Problem: which of 12 crystals that contain hafnium has an elastic constant C33 of 257 GPa, within 10 GPa? The elastic constant C33 is calculated with PET-OMAD-S in UPET, one candidate at a time. Earlier calculations give the formation energy for each candidate, as listed below.

| candidate | structure | formation energy (eV/atom) |
|---|---|---|
| HfTaWN3 | P3m1 | -0.98 |
| HfGaHg | P-6m2 | -0.22 |
| LuMg6Hf | P-6m2 | 0.08 |
| Hf3Nb2Al3 | P6_3/mcm | -0.32 |
| HfTiNbN3 | P3m1 | -1.69 |
| ZrHfNbN3 | P3m1 | -1.70 |
| HfTi4N5 | R-3m | -1.94 |
| HfPd2 | I4/mmm | -0.81 |
| HfMoN | P3m1 | -0.89 |
| HfTiRuN3 | P3m1 | -1.16 |
| HfCuAgHgS4 | I-4 | -0.61 |
| Zr2Hf3N5 | R-3m | -1.96 |

For crystals that contain hafnium, earlier results indicate that the elastic constant C33 is mostly lower where the formation energy is higher. The choice of candidates follows this trend. Hf3Nb2Al3 is calculated first and gives 177 GPa. The value is below the target. The next candidate, HfPd2, has a lower formation energy of -0.81 eV/atom and yields 252 GPa. The tolerance is met, and the search ends with this crystal.